The aim is to establish, by PBEsol calculations in VASP, the biaxial strain in the (110) plane at which the volume per atom of SrLaGaO4 (I4mm) equals 13.400 Å³ to within 0.010 Å³. For this study, calculations are possible at 0, +0.5, +1 and +1.5 % and at no other setting.

Starting at 0 %, the value obtained is 13.161 Å³. With the current result too low, the search moves to +0.5 %, because stretching a crystal usually gives it more volume. The new value is 13.239 Å³. The last two runs, joined by a straight line, point to about +1.53 %. The run at +1.5 %, the nearest available, gives 13.397 Å³. This is within tolerance of the target, so the search ends after three runs.